### Tuning the mean nearest-neighbour distance of CrInO3 (R3c) by changing the biaxial strain in the (10-10) plane

In this example we wanted to know at which biaxial strain in the (10-10) plane the mean nearest-neighbour distance of CrInO3 (R3c) reached 2.0286 Å, within 0.0010 Å. We answered this with PBE calculations in Quantum ESPRESSO. We could only run calculations at -2, -1, 0, +1 and +2 %, so we limited the search to these settings.

At 0 %, the first calculation gave 2.0191 Å. We were too low at this stage. Since stretching a crystal usually moves its atoms apart, we moved to +2 %, on the side that should correct this. That run gave 2.0290 Å. That result fell within the tolerance of the target, and we ended the search after two runs. An interpolation between the runs put the exact value of 2.0286 Å at about +1.92 %.